# TaPb2BiO6 (Pmm2): the pressure that gives a chosen band gap

At which pressure does the band gap of TaPb2BiO6 (Pmm2) come to 0.91 eV? The tolerance is 0.02 eV. Runs are done with rev-vdW-DF2 in VASP. Calculations can be done for 0, 1.5, 3 and 6 GPa and for no other settings.

First setting 0 GPa. The value comes out as 1.34 eV. Run one was at an extreme setting. The value was above the target. Only one direction is left to search. 3 GPa was tried next. Result: 1.14 eV.

The last two points on a straight line give about 6.4 GPa for the target. The run goes to 6 GPa, the nearest option, and gives 0.92 eV. The target was 0.91 eV. This result is within the tolerance. No further runs are needed.

Here are the runs, in the order in which they were done.

| pressure (GPa) | band gap (eV) |
|---|---|
| 0 | 1.34 |
| 3 | 1.14 |
| 6 | 0.92 |